The question is which of 11 crystals of two elements has a minimum direct gap of 1.6 eV, within 0.2 eV. The minimum direct gap is calculated for one candidate at a time with HSE06 in the unnamed code. Structural relaxation preceded the calculations and was carried out with PBE.

The table below gives the known mean atomic mass of every candidate.

| candidate | mean atomic mass (u) |
|---|---|
| PbI2 (rutile) | 153.67 |
| Ge3N4 (Fd-3m) | 39.13 |
| MgO (P6_3mc) | 20.15 |
| SrO2 (I4/mmm) | 39.87 |
| CdTe (zinc blende) | 120.00 |
| Al2O3 (Pbcn) | 20.39 |
| Al2Ru (Fddd) | 51.68 |
| B6As (R-3m) | 19.97 |
| SiO2 (C222_1) | 20.03 |
| In2O3 (R-3c) | 55.53 |
| Si9Sn (I-4m2) | 37.15 |

Within crystals of two elements, those with a higher mean atomic mass have in earlier results mostly shown a smaller minimum direct gap. The next candidate is chosen with this in mind. The first calculation, for B6As, yields a minimum direct gap of 3.5 eV. Being above the target, the result points to a crystal with a higher mean atomic mass. For In2O3, with 55.53 u, the calculation gives 2.5 eV. Too high a result calls for a higher mean atomic mass. The candidate CdTe, at 120.00 u, gives 1.5 eV. With this result the search among the crystals is complete, after three runs.